For WMo3Te8 (P-6m2), the biaxial strain in the (0001) plane is varied until the mean nearest-neighbour distance comes to 2.7490 Å within 0.0020 Å, with each run calculated by rev-vdW-DF2 in VASP. At present, the calculations can be carried out at -2.4, -1.2, 0, +1.2 and +2.4 % only.

Starting at −2.4 %, the calculation gives 2.7188 Å. The value so far is too low. Because stretching a crystal usually moves its atoms apart, the next run uses 0 %, which gives 2.7327 Å. Next, +2.4 % is chosen as the setting nearest to +2.8 %, where a straight line through the last two runs meets the target. It gives 2.7493 Å. Being within the tolerance, this result concludes the search.